Which of 12 crystals that contain tungsten has a density of states near the Fermi level of 0.69 states/eV per atom, within 0.05 states/eV per atom? The density of states near the Fermi level is calculated with PBE in Quantum ESPRESSO 7.5, one candidate at a time. The crystal structures had been relaxed with r2SCAN before these calculations.

Each candidate's mean atomic mass is known beforehand and is shown in the following table.

| candidate | mean atomic mass (u) |
|---|---|
| HfWN2 (P-6m2) | 98 |
| Ta3W3C2N (P3) | 126 |
| CuW (P4/nmm) | 124 |
| TaW (P3m1) | 182 |
| AlW (P3m1) | 105 |
| TiW (CsCl type) | 116 |
| TiW (R-3m) | 116 |
| NbWC (P4/nmm) | 96 |
| ZrHf2WC4 (C2/m) | 85 |
| NbW (P4/nmm) | 138 |
| TiW (P3m1) | 116 |
| Ta2WC3 (P-3m1) | 97 |

In earlier results for crystals that contain tungsten, a higher density of states near the Fermi level is mostly found together with a higher mean atomic mass. This helps in picking the next candidate.

The first candidate is CuW, and its density of states near the Fermi level comes out as 0.56 states/eV per atom.

This is below the target, and Ta3W3C2N is chosen next for its higher mean atomic mass of 126 u. It yields 0.40 states/eV per atom.

With Ta3W3C2N, the result moved in the wrong direction, so the mean atomic mass does not fully determine the outcome. The search continues from here. With the value too low, a candidate with a higher mean atomic mass follows. NbW, whose mean atomic mass is 138 u, gives 0.66 states/eV per atom.

This is the crystal sought, since its result meets the target of 0.69 states/eV per atom.